## Finding the share of Zn replaced by Mg that gives Zn2TeSe (I-42d) a chosen lattice parameter a

The aim here is to find the share of Zn replaced by Mg that gives Zn2TeSe (I-42d) a lattice parameter a of 6.125 Å, within 0.020 Å. All runs use PBEsol, in the unnamed plane-wave code. Runs are available only at 0, 25, 50, 75 and 100 %.

The first run, at 25 %, gives 5.938 Å. The value is too low. The direction is not yet known. A second run at 0 % gives 5.851 Å. A straight line through the last two runs reaches the target at about 79 %. The nearest setting available is 75 %. It gives 6.111 Å. This lies close enough to the target of 6.125 Å. The search stops after three runs.